For SiO2 (rutile), the pressure giving a density of 4.344 g/cm³ within 0.005 g/cm³ is searched for, using PET-MAD-S 1.6 as implemented in UPET. The settings considered here are restricted to 0, 2.5, 5 and 7.5 GPa.

At 0 GPa, a value of 4.268 g/cm³ is obtained. It is known that pressure raises the density. With the current value too low, the calculation was therefore repeated at 5 GPa, which yielded 4.341 g/cm³. This lies within the tolerance, and the search was concluded after two runs.